The aim is to find the biaxial strain in the (001) plane at which the density of MgAl3 (Cmmm) equals 2.47 g/cm³ to within 0.01 g/cm³. I use MEAM calculations carried out with LAMMPS. The settings available to me were -3, -1.5, 0, +1.5 and +3 %, and I have no results in between.

At 0 %, the first calculation yields 2.41 g/cm³. At this point my result was too low. It is known that stretching a crystal usually lowers its density, so the next setting I chose was -1.5 %, and it yielded 2.44 g/cm³. A linear estimate from the last two points gives about -3.0 %. I therefore run at -3 %, the nearest available setting, and get 2.47 g/cm³. This matches the target of 2.47 g/cm³ within the tolerance, so I stopped the search after three runs.